Adjusting strain along [11-20] under uniaxial stress to reach a given volume per atom in Si4SnC5 (P3m1)

At which strain along [11-20] under uniaxial stress does Si4SnC5 (P3m1) have a volume per atom of 11.510 Å³, within 0.020 Å³? This is determined with PET-OMAD-S+D3(BJ) calculations in UPET 0.3.1. Permitted settings for the runs are 0, +1.5, +3 and +4.5 %. Intermediate values are not available.

Run 1 is at 0 %: 11.197 Å³. The current value is too low, and stretching a crystal usually gives it more volume. The search therefore moves to +1.5 %. The result there is 11.304 Å³. A straight-line estimate gives about +4.4 %. The nearest setting, +4.5 %, yields 11.506 Å³. With this result inside the tolerance, the search ends. It took three runs.